**A survey of crystals that contain tungsten in pursuit of a target formation energy**

The task is to find, among 12 crystals that contain tungsten, one whose formation energy equals -3.2122 eV/atom to within 0.1000 eV/atom. Candidates are calculated one after another with r2SCAN+D3(BJ), using the unnamed code. The following table gives the volume per atom for every candidate, taken from earlier calculations.

| candidate | volume per atom (Å³) |
|---|---|
| Hf3WO8 (P-4m2) | 10.673 |
| LiWO3 (R-3c) | 10.297 |
| NbWTe2S2 (P-6m2) | 22.134 |
| TaNbW2S8 (Cm) | 18.696 |
| TaWAs2Cl2 (P-6m2) | 18.945 |
| Cu2WS4 (P-42m) | 21.394 |
| Zr3WO8 (P-4m2) | 10.791 |
| WMoS4 (P-3m1) | 17.930 |
| WSiGe (Cmme) | 14.035 |
| NaTiWO4 (P3m1) | 10.720 |
| WMoSeS3 (Pm) | 18.560 |
| W2Mo3Se7S3 (Cm) | 19.756 |

In crystals that contain tungsten, as earlier calculations show, a larger volume per atom mostly coincides with a higher formation energy. The search takes this tendency as its guide.

1. The first calculation, for NbWTe2S2, yields -0.6769 eV/atom.
2. With the value above the target, Zr3WO8 is chosen for its smaller volume per atom of 10.791 Å³. Its result is -3.1848 eV/atom.

This crystal is therefore the one sought, and the search ends here.